## Shear modulus across crystals of space group P3m1

I used PET-OMat-S in UPET 0.3.1 to find which of 11 crystals of space group P3m1 reaches a shear modulus of 65.96 GPa. The tolerance was 2.00 GPa, and each run covered one candidate. Here is the volume per atom of each candidate, taken from earlier calculations.

| candidate | volume per atom (Å³) |
|---|---|
| In2SbAs | 33.132 |
| Mg3HgS4 | 24.030 |
| CuAgAu3Sn3 | 21.957 |
| AlNiPt | 13.658 |
| ZnCd5Se4S2 | 27.578 |
| Al2BSbAs2 | 22.416 |
| Al2GaAs3 | 23.632 |
| Mg3Zn2CdSe6 | 26.317 |
| MnMoH | 9.611 |
| TiMoGe | 16.755 |
| Al3SbPN | 19.395 |

I went by a trend seen in earlier results for crystals of space group P3m1. Those with a larger volume per atom mostly have a lower shear modulus.

1. The first candidate is TiMoGe. Its shear modulus comes out as 27.46 GPa.
2. Too low, so I picked MnMoH, whose volume per atom is smaller at 9.611 Å³. Its result is 65.77 GPa.

That settles it, after two runs in total.